At which strain along [1-100] under uniaxial stress does V2GaC (P6_3/mmc) have a uniaxial stress of 2.9 GPa, within 0.3 GPa? The calculations below, done with r2SCAN+rVV10 in the unnamed plane-wave code, answer this. The setup allows runs at -1, -0.5, +0.5 and +1 % and at no other settings.

I started at −0.5 %, which gives −1.5 GPa. The value so far is too low. Since more stretching needs more tensile stress, the next run was +0.5 %, which gave 1.5 GPa. The linear estimate from the last two runs is about +0.97 %. The closest setting available is +1 %, giving 3.0 GPa. The result is within the tolerance. The search is finished after three runs.